Exercise: at which biaxial strain in the (001) plane does the mean nearest-neighbour distance of CdGeP2 (I-42d) reach 2.3876 Å, within 0.0007 Å? We answer this with PBE0 calculations in the unnamed plane-wave code. Consider only -1, -0.5, 0, +0.5 and +1 %, since runs at any other setting are not possible here.

Start with 0 %. The result is 2.3921 Å.

The current result is too high. It is known that stretching a crystal usually moves its atoms apart. The search therefore moves to −1 %, which gives 2.3855 Å.

From the last two runs, a linear estimate gives −0.68 %. The run at the nearest setting, −0.5 %, yields 2.3888 Å.

The target 2.3876 Å is bracketed by the adjacent settings −1 % and −0.5 %, but no setting gives a result within the tolerance. Of the two, −0.5 % is closer, at 2.3888 Å. A linear estimate places the target at about −0.68 %.

The following table lists each run in turn, from first to last.

```
strain (%)	mean nearest-neighbour distance (Å)
0	2.3921
-1	2.3855
-0.5	2.3888
```